Of 10 crystals that contain chromium, which reaches a density of 6.952 g/cm³ (tolerance 0.200 g/cm³)? Each candidate is calculated in turn with r2SCAN in VASP 6.6.1. Candidates with their known mean atomic mass:

| candidate | mean atomic mass (u) |
|---|---|
| Cr2CdS4 (spinel) | 49.23 |
| CrP2 (C2/m) | 37.98 |
| CrMoN2 (P-3m1) | 43.99 |
| K3NaCrCl6 (R-3m) | 36.82 |
| CrW2MoC4 (Cm) | 70.46 |
| Cr2CoO4 (spinel) | 32.42 |
| CrB3 (R-3m) | 21.11 |
| Li4CrFe3O8 (P2/m) | 23.46 |
| Cr3Sn (Pm-3n) | 68.67 |
| NbCrN (P4/nmm) | 52.97 |

The choice of candidate relies on earlier results for crystals that contain chromium, in which a higher mean atomic mass mostly came with a higher density.

The first candidate, CrW2MoC4, gives 11.755 g/cm³. The result is too high. The next candidate is CrMoN2, with a lower mean atomic mass of 43.99 u. It gives 8.047 g/cm³. A linear estimate through the last two points gives a mean atomic mass of about 36.17 u. Candidate K3NaCrCl6 (36.82 u) is nearest and gives 2.123 g/cm³. From a linear estimate the target lies at a mean atomic mass of about 42.66 u. CrP2, with 37.98 u, comes nearest of those left and gives 5.037 g/cm³. End of search, four runs in total. By the results and the rule used to choose candidates, the mean atomic mass sought lies between 37.98 u and 43.99 u. No untried candidate has a mean atomic mass in this window. Closest: CrMoN2, with 8.047 g/cm³.